Among 8 crystals that contain calcium, the search is for one with a minimum direct gap of 3.98 eV within 0.20 eV, using GLLB-SC calculations in GPAW 26.7.0, one candidate at a time. All calculations start from structures previously relaxed with PBE. For every candidate, the known mean atomic mass is given in the following table.

<table>
<tr><th>candidate</th><th>mean atomic mass (u)</th></tr>
<tr><td>CaMgF4 (P4/mmm)</td><td>23.40</td></tr>
<tr><td>CaSeO4 (I4_1/a)</td><td>30.51</td></tr>
<tr><td>KCaCO3F (P-6m2)</td><td>22.60</td></tr>
<tr><td>CaBi2O4 (Cmcm)</td><td>74.58</td></tr>
<tr><td>CaCdF4 (R-3m)</td><td>38.08</td></tr>
<tr><td>CaTiO3 (P4mm)</td><td>27.19</td></tr>
<tr><td>CaTi2PbO6 (P4/mmm)</td><td>43.90</td></tr>
<tr><td>CaHCl (P6_3/mmc)</td><td>25.51</td></tr>
</table>

Guiding the choice is a trend seen in earlier results for crystals that contain calcium, where a higher mean atomic mass mostly goes with a smaller minimum direct gap.

For CaTiO3, the first candidate, the minimum direct gap comes out as 4.98 eV. Too high. Next comes CaSeO4, whose mean atomic mass is higher, at 30.51 u, and its result is 6.05 eV. Moving away from the target, the result for CaSeO4 goes against the rule of thumb, and the mean atomic mass is evidently not all that counts. The search goes on. With the result too high, CaTi2PbO6 is chosen for its higher mean atomic mass of 43.90 u. It yields 3.86 eV. With this result, the crystal sought has been found.